# Biaxial strain in the (001) plane and the minimum direct gap of Mg3BN3 (P4/mmm): locating a target value

Exercise: at which biaxial strain in the (001) plane does the minimum direct gap of Mg3BN3 (P4/mmm) reach 0.531 eV, within 0.020 eV? We answer this with calculations using LDA in SIESTA 5.4.2. The runs can be done at -3, -2, -1 and 0 %. No other settings are possible.

The first setting is 0 %. The value there is 0.384 eV. Step 2. The value from the first run is too low. That run used an end setting, so all remaining settings lie on one side of it. We take −1 % next. The result is 0.481 eV. The last step went the right way, but not far enough. So the next run is at −3 %, further on. It gives 0.673 eV. The target falls between the values at −3 % and −1 %. The next setting, −2 %, lies between them. It gives 0.576 eV. No setting meets the tolerance. The target 0.531 eV falls between the results for −2 % and −1 %, which are neighbouring settings. The closer of the two is −2 %. It gives 0.576 eV. A linear estimate puts the target at about −1.5 %.